The question: at which biaxial strain in the (001) plane does the minimum optical phonon frequency of Sc3AlN4 (C2/m) reach 153 cm⁻¹, within 2 cm⁻¹? We answer it with r2SCAN calculations in the unnamed plane-wave code. Only -2.4, -1.6, -0.8 and 0 % can be used as settings.

The first run is at -0.8 %. It gives 184 cm⁻¹.

The result lies above the target. To see which way to move, we run at -1.6 %. The value there is 171 cm⁻¹.

The last two runs define a straight line. It meets the target at roughly -2.71 %. At -2.4 %, the nearest setting, we get 154 cm⁻¹.

This meets the target of 153 cm⁻¹. The search took three runs.